## Which pressure gives MgSnBi2O6 (Cm) the wanted lattice parameter b

The question here is which pressure brings the lattice parameter b of MgSnBi2O6 (Cm) to 5.7069 Å, within 0.0060 Å. I ran PET-MAD-S 1.6 in UPET to find it. The available runs cover 0, 2.5, 5 and 7.5 GPa and nothing in between.

At 0 GPa the result is 5.7512 Å.

At this point the value was too high, and it is known that pressure usually shortens the lattice parameters. Following that, I tried 5 GPa, which gave 5.6695 Å.

A linear estimate gives about 2.7 GPa. The nearest available setting is 2.5 GPa, and there the value is 5.7078 Å.

That is within the tolerance, so I ended the search here after three runs.

Below is the full set of runs mentioned above, from first to last.

```
pressure (GPa)   b (Å)
0               5.7512
5               5.6695
2.5             5.7078
```